## Finding the thickness of a film with (001) faces that gives MgO (rock salt) the minimum direct gap we want

Here we're looking for the thickness of a film with (001) faces that gives MgO (rock salt) a minimum direct gap of 5.05 eV, within 0.02 eV. The calculations are done with HSE06@PBE in GPAW. For the structures, we started from ones relaxed with PBE. The runs are limited to 4.3, 8.5, 12.8 and 17 Å, with nothing in between.

First try: 4.3 Å, which gives 4.83 eV. Here the first run already used the outermost setting and landed too low. With only one side left to try, we take 12.8 Å, and the result is 5.12 eV.

The target lies between the results at 4.3 Å and 12.8 Å, so we try 8.5 Å, which sits between them. It gives 5.05 eV. That's within the tolerance of the target, so we can stop here.